The volume per atom of 12 crystals that contain sulfur is calculated one by one with PET-OMat-S in UPET until one comes within 0.40 Å³ of 17.80 Å³.

The candidates are listed below together with their known mean atomic masses.

```json
[
  {"candidate": "Ca2SeS", "structure": "P4/mmm", "mean atomic mass (u)": 47.8},
  {"candidate": "CsLaSn2S6", "structure": "P4/mmm", "mean atomic mass (u)": 70.2},
  {"candidate": "MgCd2Te2S", "structure": "Imm2", "mean atomic mass (u)": 89.4},
  {"candidate": "Cd4TeSeS2", "structure": "R3m", "mean atomic mass (u)": 90.0},
  {"candidate": "Li2AlInSeS3", "structure": "P1", "mean atomic mass (u)": 41.4},
  {"candidate": "HgS", "structure": "zinc blende", "mean atomic mass (u)": 116.3},
  {"candidate": "Mg2Zn2CdS5", "structure": "R3m", "mean atomic mass (u)": 45.2},
  {"candidate": "Cu2ZnSnS4", "structure": "Pmn2_1", "mean atomic mass (u)": 54.9},
  {"candidate": "Mg4Se3S", "structure": "P3m1", "mean atomic mass (u)": 45.8},
  {"candidate": "Zn6TeSe4S", "structure": "P3m1", "mean atomic mass (u)": 72.3},
  {"candidate": "CdHgS2", "structure": "R3m", "mean atomic mass (u)": 94.3},
  {"candidate": "Cr2FeS4", "structure": "spinel", "mean atomic mass (u)": 41.2}
]
```

Since earlier results for crystals that contain sulfur show a higher mean atomic mass mostly going with a larger volume per atom, the mean atomic mass is used to guide the choice. The first result is that of Zn6TeSe4S: 23.99 Å³. This is above the target, and Cr2FeS4 is chosen next for its lower mean atomic mass of 41.2 u. It yields 17.72 Å³. The crystal therefore meets the condition, and no further candidates need to be checked.